Question: which of 12 crystals of space group P3m1 has an effective electron mass of 0.46 mₑ, within 0.02 mₑ? The effective electron mass is calculated for one candidate at a time with PBE in SIESTA 5.4.2. Known values of the minimum direct gap, from earlier calculations, are as follows.

| candidate | minimum direct gap (eV) |
|---|---|
| CdZnS2 | 1.453 |
| Si5GeC6 | 3.102 |
| ScGaN2 | 2.156 |
| YScGaN3 | 1.820 |
| Cd5PbSe6 | 0.926 |
| MgZn5Pb2Te8 | 1.293 |
| La5AlO9 | 2.624 |
| SiSn3O8 | 1.527 |
| Mg2ZnCdO4 | 0.947 |
| Mg2Cd2HgTe5 | 0.636 |
| Zn5HgTe6 | 0.512 |
| Mg2Cd4SeS5 | 1.600 |

As earlier results for crystals of space group P3m1 show, a larger minimum direct gap usually means a larger effective electron mass. Candidates are chosen with this in mind.

Run 1: ScGaN2, with 0.21 mₑ.

Too low. Moving to a larger minimum direct gap, the next candidate is Si5GeC6 (3.102 eV), which gives 0.45 mₑ.

Target of 0.46 mₑ met. This crystal is the one the search was after.